### Screening crystals that contain copper for one particular formation energy

Here are 13 crystals that contain copper. We want one whose formation energy comes to −0.4448 eV/atom, within 0.0300 eV/atom. Candidates are calculated one after another with PBE in VASP 6.6.1.

For each candidate, the mean nearest-neighbour distance comes from earlier calculations. They are listed below.

| candidate | structure | mean nearest-neighbour distance (Å) |
|---|---|---|
| Cu2AuAsTe4 | P-42m | 2.618 |
| CuAg3Cl4 | P-43m | 2.452 |
| MgCuPBr | P4/mmm | 2.595 |
| Zn2CuO3 | P3m1 | 1.981 |
| TiAlCu | P3m1 | 2.691 |
| Mn2Cu4SiGeS8 | Pm | 2.259 |
| Al2CuAg | Pmm2 | 2.682 |
| CuAg3Au8 | C222 | 2.729 |
| NiCuAg4Sn2 | Pmm2 | 2.817 |
| CuAgBr2 | R3m | 2.533 |
| Al3CuPt | P3m1 | 2.494 |
| Cu6AgPt | P-6m2 | 2.609 |
| CuIr | R-3m | 2.652 |

Among crystals that contain copper, a larger mean nearest-neighbour distance usually goes with a higher formation energy. The search uses this as a guide.

First up is CuIr, with a result of 0.0973 eV/atom. The result is too high. The next pick is Mn2Cu4SiGeS8, with a smaller mean nearest-neighbour distance of 2.259 Å. It returns −0.4585 eV/atom. This crystal is the one the search was looking for.